**Searching crystals of space group I4_1md for a target minimum optical phonon frequency**

Question: which of 14 crystals of space group I4_1md reaches a minimum optical phonon frequency of 46.7 cm⁻¹, within 5.0 cm⁻¹? I answer it one calculation at a time, with r2SCAN in the unnamed plane-wave code. The volume per atom of every candidate is already known from earlier calculations. I list them here.

\begin{tabular}{lr}
\hline
candidate & volume per atom (Å³) \\
\hline
Al2Se3 & 27.857 \\
LaIrP & 20.651 \\
TiWN & 11.889 \\
Ga2Se3 & 28.159 \\
Ga2S3 & 24.445 \\
NbP & 15.973 \\
In2S3 & 30.807 \\
TiMoN & 11.967 \\
GeSnO4 & 10.713 \\
Ga2TeS2 & 26.063 \\
NbAs & 17.586 \\
HfSnO4 & 12.364 \\
TiSnO4 & 11.269 \\
TiMoC & 12.901 \\
\hline
\end{tabular}

Previous results for crystals of space group I4_1md link volume per atom and minimum optical phonon frequency. Those with a larger volume per atom mostly have a lower minimum optical phonon frequency, and I choose on that basis.

TiMoN comes first. It gives 118.8 cm⁻¹. The result is above the target, so the next pick has a larger volume per atom. That is Ga2S3, with 24.445 Å³, and it gives 72.6 cm⁻¹. That is above the target. Next is Ga2Se3, with a larger volume per atom of 28.159 Å³. Result: 49.1 cm⁻¹. That matches 46.7 cm⁻¹, so the search ends here.